### Tuning the volume per atom of Co2PdPt (Pmmm) by varying the biaxial strain in the (001) plane

Using PBEsol in VASP, we searched for the biaxial strain in the (001) plane at which the volume per atom of Co2PdPt (Pmmm) came to 13.064 Å³, within 0.030 Å³. For this question, the available settings were -1.5, -0.75, 0, +0.75 and +1.5 %, and each run used one of these values.

At 0 %, the first calculation gave 12.791 Å³. At this point the value was too low. From physics, stretching a crystal usually gives it more volume. Following this, +0.75 % was run next and gave 12.922 Å³. A straight line through the last two runs reached the target at about +1.56 %. The nearest available setting was +1.5 %, which gave 13.058 Å³. The result was within the tolerance, and the search ended here after three runs.